The pressure at which Zn2AsI (P-6m2) attains a lattice parameter a of 3.89 Å, within 0.01 Å, is sought through calculations with PET-MAD-S 1.6 in UPET. The runs are restricted to 0, 0.5, 1 and 2 GPa.

Initially, at 0 GPa, the value is 3.92 Å. The value so far is too high. Since pressure usually shortens the lattice parameters, the next run uses 0.5 GPa, which gives 3.91 Å. A further step, to 1 GPa, yields 3.89 Å. As this lies within the tolerance, no further runs are needed. The search took three runs.

A complete list of the runs, in the order made, follows.

```
pressure (GPa)  a (Å)
0                3.92
0.5              3.91
1                3.89
```